Among 16 crystals that contain aluminium, a crystal with a band gap of 0.9 eV, within 0.2 eV, was sought. Candidates were calculated one after another using G0W0@PBE in ABINIT. The geometries had been relaxed with a different method, PBE, prior to these calculations. For each candidate, the mean atomic mass was known beforehand:

| candidate | mean atomic mass (u) |
|---|---|
| GaAlN2 (P4/mmm) | 31.18 |
| InAlN2 (P-6m2) | 42.45 |
| AlBPN (P3m1) | 20.69 |
| Al2GaN3 (P3m1) | 27.62 |
| AlAsN2 (P3m1) | 32.48 |
| Sc2AlN3 (P-3m1) | 26.49 |
| LaAlO3 (cubic perovskite) | 42.78 |
| AlN (rock salt) | 20.49 |
| Al2InAsP2 (P3m1) | 50.94 |
| GaAlN2 (P-4m2) | 31.18 |
| Al2GaAs3 (P3m1) | 58.08 |
| AlN (P6_3/mmc) | 20.49 |
| AlN (wurtzite) | 20.49 |
| InAlN2 (P3m1) | 42.45 |
| Al2GaSb3 (P3m1) | 81.49 |
| AlGa2As3 (P3m1) | 65.20 |

The choice was guided by earlier results for crystals that contain aluminium: in most of them, a higher mean atomic mass came with a smaller band gap. The first calculation, for Sc2AlN3, gave 1.3 eV. Being too high, the value called for a crystal with a higher mean atomic mass. GaAlN2 (P4/mmm), at 31.18 u, was chosen and gave 1.7 eV. GaAlN2 (P4/mmm) went against the expected trend, moving the result away from the target. Since mean atomic mass did not account for this alone, the search continued. Since the last result exceeded the target, InAlN2 (P-6m2) was tried next, as its mean atomic mass of 42.45 u was higher. It gave 1.3 eV. The last two results, joined by a straight line, suggested a mean atomic mass of about 53.72 u. The next run was therefore for Al2InAsP2, at 50.94 u, and gave 1.2 eV. A straight line through the last two results put the target at a mean atomic mass of about 76.41 u. Of the remaining candidates, Al2GaSb3 came nearest, with 81.49 u, and it gave 0.8 eV. The tolerance was met with this crystal, and the search ended.